Matching the basal-plane product of resistivity and mean free path of Ti2Pd (I4/mmm) to a target through the biaxial strain in the (001) plane

We searched for the biaxial strain in the (001) plane that brings the basal-plane product of resistivity and mean free path of Ti2Pd (I4/mmm) to 10.33 ×10⁻¹⁶ Ω m² within 0.02 ×10⁻¹⁶ Ω m², using PBEsol in the unnamed code. No setting other than -1.5, -0.75, 0, +0.75 and +1.5 % can be run.

A first calculation at 0 % yields 10.24 ×10⁻¹⁶ Ω m². The value is too low. With only one point, the direction is unclear, so we try +1.5 %, which gives 10.02 ×10⁻¹⁶ Ω m². A straight line through the last two runs reaches the target near -0.61 %. The nearest available setting, -0.75 %, gives 10.33 ×10⁻¹⁶ Ω m². That matches 10.33 ×10⁻¹⁶ Ω m² within tolerance, so the search stops here, after three runs.

The full sequence of runs is given below.

| strain (%) | basal-plane product of resistivity and mean free path (×10⁻¹⁶ Ω m²) |
|---|---|
| 0 | 10.24 |
| 1.5 | 10.02 |
| -0.75 | 10.33 |